We now ask at which strain along a shortest lattice vector under uniaxial stress the minimum direct gap of InS (single layer) reaches 1.817 eV, to within 0.010 eV, and we answer this with calculations using PBEsol in ABINIT. The calculations, however, can be carried out only at -2.4, -1.2, 0, +1.2 and +2.4 %, so any answer has to come from among these settings.

We begin at 0 %, where the calculation yields 1.969 eV. This is too high, and a single run does not tell us which way to move, so we make a second run at +1.2 %. It gives 1.896 eV.

Fitting a straight line to the last two points, we expect the target at about +2.5 %, so the next run is at +2.4 %, the nearest available setting. It yields 1.818 eV. Since this is within the tolerance of the target, the search ends at this point.